Calculations with r2SCAN+D3(BJ), performed in GPAW, are used to find the biaxial strain in the (0001) plane that brings the band gap of Ga4Se3S (P3m1) to 1.56 eV within 0.04 eV. The geometries were not relaxed in these calculations but had been optimized earlier with PBE+D3(BJ). The settings accessible to the calculations are restricted to -2, -1, 0, +1 and +2 %.

The first calculation, at 0 %, gives 1.37 eV.

As the value is too low and one run gives no indication of the direction to take, the calculation is repeated at +1 %, yielding 1.13 eV.

The last two runs define a straight line that meets the target near -0.8 %. The closest setting that can be used is -1 %, which gives 1.54 eV.

The target value, 1.56 eV, is thus reached within the tolerance, and the search was stopped.